Search among crystals of space group Imm2 by band gap

Using ABINIT 10.8.3 and PBE, the band gap of 10 crystals of space group Imm2 is calculated one candidate at a time until a value of 3.131 eV within 0.100 eV is found. The geometries used here were obtained from an earlier relaxation with PBEsol. Each candidate is listed below with its known mean atomic mass.

```
candidate  mean atomic mass (u)
TaMoC2                    75.23
HfTaWN3                   97.55
TaNbC2                    74.47
GeC3                      27.17
HfSi2GeO8                 36.27
Al2B3N5                   15.64
SnC3                      38.69
SiC3                      16.03
B3P2N                     18.06
Nb2PbS                   106.27
```

Among crystals of space group Imm2, a higher mean atomic mass has mostly gone with a smaller band gap in earlier results. The choice of candidate is guided by this.

For GeC3, the first candidate, a band gap of 0.317 eV is obtained. With the result too low, Al2B3N5 is calculated next, as its mean atomic mass of 15.64 u is lower. The value obtained is 3.081 eV. The crystal sought is thereby found, and no further candidates are examined.